Sought: the pressure that gives As2Se3 (C2/m) a lattice parameter a of 13.16 Å ± 0.03 Å. Method: rev-vdW-DF2. Program: VASP. Calculations are available only at 0, 1.5, 3 and 4.5 GPa.

Run 1: 0 GPa, result 13.44 Å.

The result is too high. The next setting, 1.5 GPa, was taken on the side indicated by the fact that pressure usually shortens the lattice parameters. It gave 13.16 Å.

This meets the target within the tolerance. No further runs were made.